The aim is to find, among 14 crystals of two elements, a crystal whose band gap is 1.96 eV to within 0.20 eV. Each candidate is calculated in turn with PBEsol+D3(BJ) using Quantum ESPRESSO 7.5. Before these calculations, all structures had been relaxed with PBE. For all candidates the mean atomic mass is known in advance, as shown in the following table.

| candidate | mean atomic mass (u) |
|---|---|
| MgIn3 (Cu3Au type) | 92.19 |
| SiO2 (P3_221) | 20.03 |
| Sn3N4 (P6_3/m) | 58.88 |
| ZnS (R3m) | 48.72 |
| MgSe (rock salt) | 51.64 |
| SiO2 (rutile) | 20.03 |
| MgS (P6_3mc) | 28.18 |
| BaI2 (Pnma) | 130.38 |
| SiO2 (P4_12_12) | 20.03 |
| AlAs (zinc blende) | 50.95 |
| Cu2O (Pn-3m) | 47.70 |
| CdS (P6_3mc) | 72.23 |
| ZnS (NiAs type) | 48.72 |
| Ge3N4 (P6_3/m) | 39.13 |

Earlier results for crystals of two elements show that those with a higher mean atomic mass mostly have a smaller band gap, which helps guide the choice of the next candidate.

SiO2 (P4_12_12) was calculated first and gives a band gap of 5.41 eV. Being too high, this calls for a candidate with a mean atomic mass that is higher. Sn3N4, at 58.88 u, gives 0.00 eV. A straight line through the last two results puts the target at a mean atomic mass of about 44.80 u. Of the remaining candidates, Cu2O comes closest at 47.70 u, and it gives 0.46 eV. Being too low, this calls for a candidate with a mean atomic mass that is lower. MgS, at 28.18 u, gives 3.22 eV. A linear estimate from the last two results points to a mean atomic mass of roughly 37.09 u. The nearest remaining crystal is Ge3N4 (39.13 u), and its result is 1.84 eV. That matches the target of 1.96 eV, and the search ends after five runs.